For ZrTa3C4 (C2/m), the biaxial strain in the (001) plane is sought at which the density comes to 12.397 g/cm³ (within 0.010 g/cm³). Calculations with PBEsol in VASP 6.6.1 were used for this. It should be kept in mind that calculations are possible at -0.5, 0, +0.5 and +1 % and at no other settings.

The initial run was done at 0 % and yields 12.484 g/cm³.

The value so far is too high. Since stretching a crystal usually lowers its density, the next run uses +0.5 %, which gives 12.391 g/cm³.

With this, the tolerance is satisfied and the search was stopped.

If the runs are interpolated, exactly 12.397 g/cm³ corresponds to about +0.468 %.